The task is to find the pressure that brings the density of HfN (rock salt) to 14.179 g/cm³, within 0.010 g/cm³. Each run uses PBEsol in SIESTA. Runs are possible at 0, 1.5, 3 and 6 GPa only.

The first run, at 6 GPa, gives 14.315 g/cm³.
The current value is too high. It is known that pressure raises the density. This points the search to 1.5 GPa, and the run there gives 14.102 g/cm³.
A straight line through the two latest results meets the target near 3.1 GPa. The closest available setting is 3 GPa, which gives 14.173 g/cm³.
This meets the target of 14.179 g/cm³ within the tolerance, so no further run follows.